Electronic permittivity of BAs (wurtzite) as a function of share of As replaced by N

Target: an electronic permittivity of 9.46 for BAs (wurtzite), within 0.20. Setting varied: share of As replaced by N. Method: PBEsol in the unnamed code. Only the settings 33.3, 50, 83.3 and 100 % can be used here, so any value in between has to be judged from these runs.

At 50 %, the result is 8.45. This falls short of the target, but the direction of change is not yet known. A run at 100 % gives 4.64. The last two runs suggest, by a straight line, a setting of about 37 %. At 33.3 %, the closest available, the result is 9.38. This is acceptably close to the target of 9.46, so the search is complete.